**Finding the strain along [100] under uniaxial stress that gives Ti3TaSi4 (Pmmm) the uniaxial stress I want**

Which strain along [100] under uniaxial stress brings the uniaxial stress of Ti3TaSi4 (Pmmm) to -2.5 GPa, within 0.2 GPa, can be answered with PBEsol calculations in VASP, and that is what was done here. The calculations can only be done at -1.6, -0.8, +0.8 and +1.6 %, not at values in between.

Starting at +0.8 %, the calculation yields 1.2 GPa.
At this point the result is too high. We know that more stretching needs more tensile stress, so the search moves to -0.8 %, and that run gives -1.3 GPa.
From a straight line through the last two runs, the target should be met at around -1.57 %. The closest setting is -1.6 %, and it gives -2.6 GPa.
This is close enough to the target of -2.5 GPa, and the search ends after three runs.